## Reaching a target maximum zone-centre phonon frequency without LO shift in ZnO (wurtzite) by adjusting the strain along [1-100] under uniaxial stress

Using r2SCAN+D3(BJ)-ATM in the unnamed code, we look for the strain along [1-100] under uniaxial stress that brings the maximum zone-centre phonon frequency without LO shift of ZnO (wurtzite) to 548.19 cm⁻¹, with a tolerance of 0.50 cm⁻¹. The available settings are limited to -1.6, -0.8, 0, +0.8 and +1.6 %.

At 0 %, the first calculation yields 550.41 cm⁻¹.

That is too high, and a single run doesn't tell us which way to go, so a second run is made at −0.8 %. It gives 552.70 cm⁻¹.

The last two runs, joined by a straight line, put the target at roughly +0.78 %. At +0.8 %, the closest setting to that, the result is 548.00 cm⁻¹.

The result is close enough to the target, so we are done after three runs.